### Selecting among crystals of four elements by density

The aim is to find which of 8 crystals of four elements has a density of 3.810 g/cm³, to within 0.100 g/cm³. The density is calculated with PBEsol in VASP 6.6.1, one candidate at a time.

For every candidate, the mean atomic mass is known in advance:

| candidate | structure | mean atomic mass (u) |
|---|---|---|
| CoNiSi2Ge2 | R-3m | 53 |
| LiGaPdCl6 | P-31c | 44 |
| Sn2NClF4 | Pmmm | 45 |
| Al4BiSbP2 | Pmm2 | 63 |
| Ge4SnTe2S3 | R3m | 76 |
| InCuTeO | Pmm2 | 80 |
| NiCu4AgSn2 | R3m | 82 |
| Ti4GeSn2C | Pm | 64 |

Among crystals of four elements, a higher mean atomic mass has mostly gone with a higher density in earlier results, and the choice of candidates is guided by this. The search starts with Ge4SnTe2S3, which gives 5.521 g/cm³. Since the result exceeds the target, Al4BiSbP2 is chosen next for its lower mean atomic mass of 63 u. Its value is 4.150 g/cm³. Too high, so the search moves to a lower mean atomic mass. CoNiSi2Ge2, at 53 u, yields 6.438 g/cm³. With CoNiSi2Ge2 the result moves the wrong way, so the mean atomic mass is only a rough guide. The search continues from here. Since the result exceeds the target, LiGaPdCl6 is chosen next for its lower mean atomic mass of 44 u. Its value is 3.742 g/cm³. The crystal sought has therefore been found, after four runs.